The biaxial strain in the (0001) plane giving a volume per atom of 15.4 Å³ ± 0.1 Å³ for Re (hcp) is sought. Runs are made with PBE in SIESTA 5.4.2. The available settings are limited to -2.4, -1.2, 0, +1.2 and +2.4 %.

Starting at 0 %, a value of 15.0 Å³ is found. Because stretching a crystal usually gives it more volume, and the value obtained so far is too low, the search was moved to +1.2 %. This run gave 15.2 Å³. A straight line through the last two runs reaches the target at about +2.4 %. The nearest available setting, +2.4 %, gives 15.4 Å³. This meets the target: +2.4 %, with 15.4 Å³, after three runs.